The number of layers is sought at which the ionisation energy of WS2 (P6_3/mmc) comes to 5.039 eV (tolerance 0.030 eV). Method: RPBE in PySCF. Structures: relaxed with PBE+D3(BJ) before these calculations. Only the settings 1, 2, 3 and 5 layers are available for runs.

First, at 5 layers, the result is 4.861 eV. With the extreme setting the value is too low, which leaves settings on one side only. 3 layers comes next and gives 4.932 eV. The trend is right but too small, so 2 layers follows and gives 5.052 eV. This is within the tolerance of the target, so the search ends.